Question: which of 10 crystals with the rock-salt structure has a Drude plasma energy of 6.1 eV, within 0.2 eV? The Drude plasma energy is calculated for one candidate at a time with LDA in VASP 6.6.1. Known values of the Fermi velocity, from earlier calculations, are as follows.

| candidate | mean Fermi velocity (×10⁵ m/s) |
|---|---|
| ScSe | 6.80 |
| ZrB | 6.50 |
| ScSb | 6.95 |
| YS | 9.23 |
| ScS | 7.65 |
| ZrC | 5.61 |
| LaS | 7.35 |
| HfC | 5.87 |
| HfN | 11.21 |
| LaSe | 6.91 |

Earlier results for crystals with the rock-salt structure show that those with a higher Fermi velocity mostly have a higher Drude plasma energy. This guides the choice of candidates.

First up is ScS, at 6.9 eV. That is too high, so a crystal with a lower Fermi velocity is next: LaSe, with a Fermi velocity of 6.91 ×10⁵ m/s. It gives 5.6 eV. Linear estimate from the last two results: a Fermi velocity of about 7.19 ×10⁵ m/s. The closest candidate left is LaS, at 7.35 ×10⁵ m/s, which yields 6.0 eV. Target of 6.1 eV met. This crystal is the one the search was after.